This search determines which of 13 crystals of space group P2 reaches a mean nearest-neighbour distance of 2.576 Å within 0.030 Å. The mean nearest-neighbour distance is obtained with MACE-MPA-0 in MACE, for one candidate per run. For guidance, the previously known mean atomic mass of each candidate is listed.

| candidate | mean atomic mass (u) |
|---|---|
| LuScTa2O8 | 59.2 |
| ZrHfTiGeO8 | 43.2 |
| ZrSn3O8 | 47.9 |
| HfTiMo2O8 | 45.5 |
| SiSnSe4 | 77.1 |
| SiSnS4 | 45.8 |
| GeSnBi2Sb2Se8 | 106.0 |
| NiPt | 126.9 |
| SiGe2Sn3O12 | 40.1 |
| YScNb2O8 | 37.3 |
| ZrWSi4 | 64.6 |
| ZrTaVSi6 | 54.6 |
| NiCu3Ir4 | 127.3 |

In earlier results for crystals of space group P2, crystals with a higher mean atomic mass mostly also had a larger mean nearest-neighbour distance, and this is used to direct the search.

The search begins with YScNb2O8, which gives 1.978 Å.

Below target. Selecting a higher mean atomic mass: GeSnBi2Sb2Se8, mean atomic mass 106.0 u, result 2.738 Å.

The value is too high. ZrWSi4, with its lower mean atomic mass of 64.6 u, is calculated next and yields 2.571 Å.

The search is complete: the crystal sought has been identified after three runs.